### Search over share of Cl replaced by I for a target Poisson's ratio in KCl (rock salt)

We looked for the share of Cl replaced by I at which KCl (rock salt) has a Poisson's ratio of 0.2575, to within 0.0004, using AM05 in SIESTA 5.4.2. Runs were only possible at 0, 25, 50, 75 and 100 %.

The search began at 25 %. The result was 0.2583. Because the value was too high and one run gave no direction, we made a second run at 75 %. It came out at 0.2625. This moved away from the target. We went to the other side, to 0 %, and got 0.2574. This was close enough to 0.2575, which ended the search after three runs. An interpolation between the runs gave about 2.8 % as the setting for exactly 0.2575.